The ionisation energy of ZrTiPtS6 (single layer) should come to 6.607 eV, within 0.010 eV. I searched for the biaxial strain in its plane that does this, using r2SCAN in GPAW 26.7.0. The calculations can only be done at 0, +0.75, +1.5 and +3 %, so those are the values to pick from.

At +3 %, the result was 6.726 eV. My first run was at an end of the range. The value came out too high. That leaves settings on one side only, so I moved to +0.75 %. It gives 6.552 eV. From the last two runs, a linear estimate gives roughly +1.46 %. So I ran +1.5 %, the nearest setting. That gave 6.614 eV. This lies within the tolerance of the target. The search took three runs.